Here the share of Ga replaced by In serves as the setting to be tuned. The goal is a band gap of 1.086 eV for Ga2O3 (R-3c), within 0.040 eV, as calculated with PBE in VASP. The search is restricted to 0, 25, 50, 75 and 100 %, since runs are possible at these settings alone.

A first calculation is made at 25 %. It yields 1.867 eV.

Since the value is too high and one run gives no direction, the next run is at 75 %. It yields 1.158 eV.

The target has not yet been reached in this direction. Continuing to 100 % gives 0.956 eV.

No available setting gives a result within the tolerance. The target of 1.086 eV is bracketed by the neighbouring settings 75 % and 100 %. Of these, 75 % comes closest, with 1.158 eV. A straight line through the two results meets the target at roughly 84 %.